Screening crystals that contain titanium for a target maximum zone-centre phonon frequency without LO shift

Which of these 9 crystals that contain titanium has a maximum zone-centre phonon frequency without LO shift of 705.9 cm⁻¹, within 20.0 cm⁻¹? I calculated the maximum zone-centre phonon frequency without LO shift one candidate at a time with PET-MAD-S 1.6 in UPET.

Here is the volume per atom for each candidate, taken from earlier calculations.

| candidate | structure | volume per atom (Å³) |
|---|---|---|
| ZrTi2Ta2N5 | R3m | 10.54 |
| Ti2VAlO8 | I-4 | 9.38 |
| MgTiF6 | R-3 | 14.20 |
| TiNb3 | P4/mmm | 17.93 |
| Ti2WMoC4 | C2/m | 10.21 |
| TiVCN | P4/mmm | 9.32 |
| HfTiGe2 | Pmma | 17.18 |
| TiAl6Ru3 | Amm2 | 14.13 |
| Ba2HfTiSe6 | Pmm2 | 27.32 |

Among crystals that contain titanium, a larger volume per atom has mostly gone with a lower maximum zone-centre phonon frequency without LO shift in earlier results, so the search uses that as a guide.

HfTiGe2 goes first and comes out at 268.0 cm⁻¹. Too low. Going to a smaller volume per atom, I picked Ti2VAlO8 (9.38 Å³), which gives 830.6 cm⁻¹. The last two results, joined by a straight line, point to a volume per atom of about 11.11 Å³. Among the candidates left, ZrTi2Ta2N5 is nearest, with 10.54 Å³, and gives 578.5 cm⁻¹. A linear estimate from the two most recent results suggests a volume per atom of approximately 9.95 Å³. The nearest remaining candidate is Ti2WMoC4, with 10.21 Å³, which yields 684.4 cm⁻¹. Nothing found after four runs. The goal was 705.9 cm⁻¹, and the results point to a volume per atom somewhere between 9.38 Å³ and 10.21 Å³. No candidate left to try sits in that range. The nearest value came from Ti2WMoC4, with 684.4 cm⁻¹.